We determine the biaxial strain in the (001) plane for which the minimum optical phonon frequency of KNiF3 (cubic perovskite) equals 120 cm⁻¹ within 1 cm⁻¹, and we do so by running PBE calculations in VASP 6.6.1. Our runs are limited to the settings -0.75, 0, +0.75 and +1.5 %.

The search starts at −0.75 %, where the result is 130 cm⁻¹. I start at one end of the range, and the result is too high. This leaves settings on one side only. With +0.75 %, the value becomes 124 cm⁻¹. Drawing a straight line through the last two results, we place the target at about +1.75 %. At +1.5 %, the nearest setting we can use, the result is 120 cm⁻¹. This meets the target of 120 cm⁻¹ within the tolerance, and the search finishes after three runs.